For ZnCd2HgSe4 (Cm), which biaxial strain in the (001) plane brings the density to 6.000 g/cm³, give or take 0.010 g/cm³? We find out by running PET-OMat-S in UPET. Keep in mind that the runs are limited to -2, -1, 0, +1 and +2 %.

The first run, at +2 %, gives 5.787 g/cm³. The current value is too low. From physics, stretching a crystal usually lowers its density, so the search moves on to +1 %. The result is 5.835 g/cm³.

A linear estimate from the last two points puts the target near -2.4 %, so we run at -2 %, the closest setting, and get 5.997 g/cm³. This is within the tolerance, and no further runs are needed.

The following table gathers the runs discussed above and keeps the order in which they were run.

| strain (%) | density (g/cm³) |
|---|---|
| 2 | 5.787 |
| 1 | 5.835 |
| -2 | 5.997 |